The search covers 13 sheets that contain tellurium, looking for one with an interlayer binding energy of 0.5046 J/m², within 0.0100 J/m². Each candidate is calculated separately with MACE-MPA-0+D3(BJ) in MACE.

From earlier calculations, the layer spacing of each candidate is already known:

| candidate | form | layer spacing (Å) |
|---|---|---|
| BiSbTe2S | parallel, Te over Te | 10.76 |
| BiSbTe3 | parallel, Te over Te | 11.28 |
| WTeS | turned 180°, S over a hollow | 6.43 |
| HgPbTe2 | parallel, Te over a hollow | 7.99 |
| Sb2Te2Se | parallel, Te over Te | 9.64 |
| BiSbTe2Se | turned 180°, Te over Te | 10.08 |
| Bi2Te3 | parallel, Te over a deeper Te | 10.23 |
| Bi2Te2Se | parallel, Te over Se | 10.09 |
| MoTeS | turned 180°, S over a hollow | 6.49 |
| BiSbTeSe2 | parallel, Se over Bi | 9.91 |
| GaInTeSe | parallel, Te over In | 8.33 |
| Sb2Te3 | parallel, Te over Te | 11.15 |
| ScSbTeSe2 | turned 180°, Te over Se | 10.50 |

A pattern from earlier results for sheets that contain tellurium helps here: those whose layer spacing is larger mostly have an interlayer binding energy that is lower.

We begin with Bi2Te3. Its interlayer binding energy comes out as 0.4917 J/m².

That is too low, so the next candidate should have a smaller layer spacing: BiSbTe2Se, at 10.08 Å. It gives 0.4241 J/m².

Contrary to the rule of thumb, BiSbTe2Se lands further from the target, a sign that layer spacing alone does not decide the outcome. We go on. Since the result is too low, the search turns to Sb2Te2Se, whose layer spacing is smaller at 9.64 Å. Its result is 0.4981 J/m².

This crystal meets the target, and the search stops here.